Search among crystals that contain chlorine for a target formation energy

Calculations with PBE in GPAW are made for one candidate at a time to find which of 16 crystals that contain chlorine has a formation energy of 0.31 eV/atom to within 0.07 eV/atom.

For each candidate, the mean nearest-neighbour distance from earlier calculations is as follows.

```
candidate,structure,mean nearest-neighbour distance (Å)
Sr2Zr2Sb3Cl3,Amm2,2.842
Cd2BiCl,R3m,2.849
CoNiCl2F2,Cmmm,2.182
Y2Cl3,C2/m,2.736
Ag2ICl,R-3m,2.920
K2ReCl2F4,P4/mmm,2.479
Cu2NCl,P-4m2,2.070
CsPbBr2Cl,P4/mmm,3.173
Cs4TaBiCl12,P-3m1,2.761
LaCuNCl,R3m,2.060
CsPbCl3,Amm2,3.034
MgCuPCl,P4/mmm,2.449
Cs3RbCl4,Cmmm,3.557
Cs4PbCl6,R-3c,3.162
Cs2CdHgCl6,Fm-3m,2.885
Cu2ICl,Pmc2_1,2.439
```

For crystals that contain chlorine, earlier results link a larger mean nearest-neighbour distance to a mostly lower formation energy. The next candidate is chosen on that basis.

1. The search begins with Ag2ICl, for which the result is -0.35 eV/atom.
2. Below target. The next candidate, K2ReCl2F4, has a smaller mean nearest-neighbour distance of 2.479 Å and returns -1.66 eV/atom.
3. Contrary to the guiding rule, K2ReCl2F4 is further from the target. Other factors besides mean nearest-neighbour distance are involved, and the search goes on. Since the result is below target, Cu2NCl is chosen for its smaller mean nearest-neighbour distance of 2.070 Å. It gives 0.34 eV/atom.

The value agrees with 0.31 eV/atom within tolerance, which identifies this crystal as the one being searched for.